## CoPd3Si3Ge (Pm): finding the pressure that gives the wanted lattice parameter b

At which pressure does the lattice parameter b of CoPd3Si3Ge (Pm) come to 3.3549 Å, within 0.0040 Å? We run PBE calculations in GPAW to find out. At present the workflow accepts just the settings 0, 2, 4 and 8 GPa.

The first run, at 4 GPa, gives 3.3432 Å. The current value is too low, and pressure usually shortens the lattice parameters. The next run therefore uses 0 GPa and returns 3.3859 Å. A linear estimate from the last two runs puts the target near 2.9 GPa. We run the nearest available setting, 2 GPa, and get 3.3637 Å. Neither 2 GPa nor 4 GPa reaches the tolerance, although 3.3549 Å lies between their results. The search therefore stops with 2 GPa as the nearest setting, giving 3.3637 Å, and estimates by a straight line that the target falls at about 2.9 GPa.